Screening maximum zone-centre phonon frequencies without LO shift of crystals of space group Pm that contain phosphorus

The aim is a maximum zone-centre phonon frequency without LO shift of 364.86 cm⁻¹, within 10.00 cm⁻¹, among 9 crystals of space group Pm that contain phosphorus. Each candidate gets its own SevenNet-0 calculation in SevenNet 0.13.0.

Volumes per atom for each candidate, from earlier calculations:

```
candidate   volume per atom (Å³)
AlIn5P6                     25.4
SiGe5P8                     23.2
Al6Sb2AsP3                  23.8
In6Sb2AsP3                  30.1
Mn3Co4WP4                   11.5
AlInAsP                     24.7
B6Sb2AsP3                   14.3
Ga6Sb2AsP3                  23.8
Al3BAs2P2                   19.4
```

Guiding the choice: in earlier results for crystals of space group Pm that contain phosphorus, those with a larger volume per atom mostly had a lower maximum zone-centre phonon frequency without LO shift.

Al6Sb2AsP3 is calculated first and gives 417.77 cm⁻¹. Above target, so the next pick is AlIn5P6, whose volume per atom, 25.4 Å³, is larger. Result: 367.13 cm⁻¹. Close enough to 364.86 cm⁻¹. This crystal is the one, found after two runs.